Which of 14 crystals that contain sulfur has a mean nearest-neighbour distance of 2.4499 Å, within 0.0080 Å? The mean nearest-neighbour distance is calculated with PBE+D3(BJ) in VASP, one candidate at a time. The table below gives the known mean atomic mass of every candidate.

```
candidate          mean atomic mass (u)
NbSn2S6 (P-3m1)                      58
Hf2Sn2Se5S3 (Pm)                     90
NbWMo2S8 (P-6m2)                     60
W3MoSe2S6 (P3m1)                     83
NbFeS4 (P3m1)                        46
VSnSeS3 (P3m1)                       57
Ta2Se3S2 (C2/m)                      95
W3SnS8 (Imm2)                        77
Ti2Pt2Se7S (P3m1)                    89
ZrNbMo4S12 (Cm)                      53
FeSbS4 (P3m1)                        51
In3Sb3SeS8 (Cm)                      70
InSbTe2S (R3m)                      105
TaWMo2S8 (P3m1)                      68
```

Earlier results for crystals that contain sulfur show that those with a higher mean atomic mass mostly have a larger mean nearest-neighbour distance. This guides the choice of candidates.

First, In3Sb3SeS8 is calculated, giving 2.6232 Å. Since the result is too high, FeSbS4 is chosen next for its lower mean atomic mass of 51 u. The result is 2.4539 Å. This crystal fulfils the requirement. No further candidates are examined.